Finding the pressure that gives MgO (rock salt) a target band gap

For MgO (rock salt), find the pressure that gives a band gap of 9.63 eV, to within 0.20 eV. You compute each setting with r2SCAN in the unnamed code. Only the settings -2, -1, 0, 3, 7, 15, 30, 50, 75 and 100 GPa are available for runs.

Run one uses 0 GPa and returns 5.68 eV. The result falls short of the target. A second run at 50 GPa shows the direction and gives 7.98 eV. From a linear estimate, the target lies at about 85.9 GPa. You run the nearest setting, 75 GPa, which gives 8.83 eV. A linear estimate from the last two runs points to about 98.5 GPa. You take the closest setting, 100 GPa, and get 9.58 eV. With this result the search is complete.